# Tuning the volume per atom of Si3Ge9Sn4 (Cm) by biaxial strain in the (100) plane

Goal: find the biaxial strain in the (100) plane that brings the volume per atom of Si3Ge9Sn4 (Cm) to 24.76 Å³ within 0.06 Å³, using PBE calculations in GPAW 26.7.0. Runs are available only at -3, -2, -1 and 0 %.

My first setting was 0 %, which gives 25.98 Å³. It is known that stretching a crystal usually gives it more volume. The value I have is too high, so I stepped to -2 % on the appropriate side and obtained 25.16 Å³.

A straight line through the last two runs reaches the target at about -3.0 %. The nearest available setting is -3 %, which gives 24.76 Å³. The result is within tolerance of the target, so no further runs are needed. Total: three runs.

I list the runs here in the sequence in which I carried them out.

| strain (%) | volume per atom (Å³) |
|---|---|
| 0 | 25.98 |
| -2 | 25.16 |
| -3 | 24.76 |